**Selecting from crystals that contain magnesium by band gap**

Which of 9 crystals that contain magnesium has a band gap of 0.507 eV, within 0.060 eV? The band gap is calculated for one candidate at a time with LDA+SOC in VASP 6.6.1.

The following table lists the known mean atomic mass of every candidate.

| candidate | mean atomic mass (u) |
|---|---|
| MgSnSb2 (R3m) | 96.63 |
| MgSe (rock salt) | 51.64 |
| MgSnBi2 (R3m) | 140.24 |
| LiMgAs (half-Heusler) | 35.39 |
| MgTe (NiAs type) | 75.95 |
| MgCdSe2 (P3m1) | 73.66 |
| MgZnSe2 (P3m1) | 61.91 |
| MgPd3 (Cu3Au type) | 85.89 |
| MgBeSe2 (P3m1) | 47.81 |

For crystals that contain magnesium, earlier results point to a trend: a higher mean atomic mass mostly comes with a smaller band gap. The choice of candidates follows it.

The search begins with MgSnBi2, which gives 0.000 eV.

This is too low, so a crystal with a lower mean atomic mass comes next: MgSnSb2, whose mean atomic mass is 96.63 u. It gives 0.000 eV.

Since the result is too low, the next candidate has a lower mean atomic mass. MgTe, with 75.95 u, gives 0.502 eV.

The target of 0.507 eV is met within the tolerance by this crystal, and no further candidates are needed.